### Dependence of the volume per atom of AlInP2 (R3m) on biaxial strain in the (0001) plane

The biaxial strain in the (0001) plane at which AlInP2 (R3m) has a volume per atom of 21.40 Å³ (tolerance 0.07 Å³) is determined from a series of PET-OMAD-S calculations with UPET 0.3.1. Calculations are available only at -4.5, -3, -1.5 and 0 %.

The search begins at 0 % with a result of 22.82 Å³. The result is too high. The next setting, -1.5 %, was taken on the side indicated by the fact that stretching a crystal usually gives it more volume. It gave 22.35 Å³. A straight line through the last two results puts the target near -4.5 %. At -4.5 %, the nearest setting available, the value is 21.41 Å³. This satisfies the tolerance for the target value 21.40 Å³, and the search ends after three runs.